This search looks among 16 films with (100) faces that contain tin for a work function of 4.308 eV, within 0.030 eV, calculating one candidate at a time with PBEsol in VASP. For the candidates, earlier calculations provide the mean nearest-neighbour distance listed here.

```
candidate         crystal structure                     film  mean nearest-neighbour distance (Å)
Si4SnC(100)                    Imm2                    7.1 Å                                 2.15
Pt2SiSn(100)                 Pmn2_1                    5.4 Å                                 2.45
NiCuAgSn(100)                Pmn2_1                    8.7 Å                                 2.59
InCuAgSn(100)                Pmn2_1                    4.1 Å                                 2.61
Ag3Sn(100)                     Pmmn                    9.6 Å                                 2.90
AgAuSn(100)                    I4mm                    5.5 Å                                 2.82
Tl2NiSnTe4(100)               I-42m                   12.5 Å                                 2.74
Cu3Sn(100)                     Pmmn                    4.3 Å                                 2.58
Nb3Si3SnAs2(100)                  –  10 Å, Sn at the surface                                 2.58
BaSn(100)                      Cmcm                   10.7 Å                                 3.22
Sn(100)                      I4/mmm                    7.9 Å                                 3.20
In2SnPbTe4(100)                   –   7 Å, In at the surface                                 2.94
VSnO4(100)                     Cmmm                    9.7 Å                                 1.91
Ag2PdSn(100)                   Pmmn                    9.4 Å                                 2.77
Cu2AgSn(100)                      –   7 Å, Cu at the surface                                 2.69
Au2SnTe3(100)                  Imm2                    9.1 Å                                 2.67
```

Guiding the choice here is a trend from earlier results for films with (100) faces that contain tin, in which a larger mean nearest-neighbour distance mostly comes with a smaller work function.

The search begins with Ag2PdSn(100), which gives 4.712 eV. Too high. Next comes Ag3Sn(100), whose mean nearest-neighbour distance is larger at 2.90 Å, and it gives 4.504 eV. Drawing a straight line through the last two results points to a mean nearest-neighbour distance of about 3.02 Å. In2SnPbTe4(100), with 2.94 Å, is nearest among those left and gives 4.390 eV. Sn(100) follows, as its mean nearest-neighbour distance of 3.20 Å is larger and the last result was too high. The result is 4.302 eV. This matches the target of 4.308 eV within the tolerance, and after four runs the crystal sought has been found.